### TaN (NiAs type): finding the right biaxial strain in the (11-20) plane for a target Fermi velocity

Take TaN (NiAs type). Which biaxial strain in the (11-20) plane gives it a Fermi velocity of 4.199 ×10⁵ m/s, to within 0.020 ×10⁵ m/s? We'll find out by running PBE in VASP. We can't pick any setting we like. We can run at -1.5, -1, -0.5 and 0 %, and only there.

At 0 %, the result is 4.078 ×10⁵ m/s. That's our starting point.

Too low at the extreme setting. So we can drop that end and look only the other way. -1 % is next. The result is 4.346 ×10⁵ m/s.

The straight line through the last two results reaches the target near -0.45 %. So next is -0.5 %, the closest we have. That gives 4.198 ×10⁵ m/s.

That is close enough to 4.199 ×10⁵ m/s. The search is done after three runs.

To sum up, here are all the runs in the order we made them.

```
strain (%)  mean Fermi velocity (×10⁵ m/s)
0                                    4.078
-1                                   4.346
-0.5                                 4.198
```